# Matching a required Debye temperature within a set of crystals of space group R-3m

The objective was a Debye temperature of 685 K, within 40 K, from one of 12 crystals of space group R-3m. Candidates were calculated one after another in UPET 0.3.1 with PET-OMAD-S.

The mean atomic mass of each candidate was already known and is listed below.

| candidate | mean atomic mass (u) |
|---|---|
| CsLaSe2 | 107.44 |
| TiB12C2 | 13.44 |
| TaW3 | 183.12 |
| Zr2AlRh4Pb | 103.53 |
| Al2Cu5Rh | 59.33 |
| Ge2SeS | 64.07 |
| SiGe | 50.36 |
| Zr2AlB6 | 30.48 |
| Sc2TiB6 | 22.52 |
| TaV2B6 | 38.63 |
| K4HgP2 | 59.85 |
| ZrVN2 | 42.55 |

For crystals of space group R-3m, earlier results indicated that the Debye temperature was mostly lower where the mean atomic mass was higher. The search made use of this.

The search started with SiGe, which gave 406 K. With the result too low, the search moved to a lower mean atomic mass: TiB12C2 (13.44 u), which gave 1237 K. A linear estimate from the last two results placed the target near a mean atomic mass of 37.96 u. The closest remaining candidate, TaV2B6 at 38.63 u, returned 851 K. The last two results, joined by a straight line, indicated a mean atomic mass of roughly 49.46 u. The next candidate was ZrVN2 (42.55 u), giving 665 K. This crystal matched the requirement, and the search ended after four runs.